The task is to find the pressure at which GaIn3 (Cmmm) has a lattice parameter c of 8.2446 Å, to within 0.0080 Å. Calculations with LDA, run in SIESTA, are used for this. The admissible settings are 0, 1, 2, 3 and 4 GPa, and no values between them are computed.

The search starts at 0 GPa. The result there is 8.3728 Å. So far the value is too high. It is known that pressure usually shortens the lattice parameters. The search therefore moves to 1 GPa, with the result 8.3269 Å.

The last two results, joined by a straight line, meet the target at about 2.8 GPa. At 3 GPa, the available setting closest to this, the result is 8.2486 Å. The target is reached within the tolerance after three runs, and the search ends here.

For reference, the runs described so far are listed below in chronological order.

```
pressure (GPa)   c (Å)
0               8.3728
1               8.3269
3               8.2486
```